## Uniaxial stress of CuSe (P6_3/mmc) as a function of strain along [0001] under uniaxial stress

Which strain along [0001] under uniaxial stress gives CuSe (P6_3/mmc) a uniaxial stress of 1.3 GPa within 0.3 GPa? Calculations with PBEsol in GPAW answer this. No settings other than -2, -1, +1 and +2 % can be run.

We start at +2 % and obtain 2.5 GPa. The current value is too high. It is known that more stretching needs more tensile stress. Accordingly, -1 % comes next and yields -1.3 GPa. A straight line through the last two runs reaches the target at about +1.1 %. The nearest available setting is +1 %, which gives 1.3 GPa. This meets the target within the tolerance, which ends the search.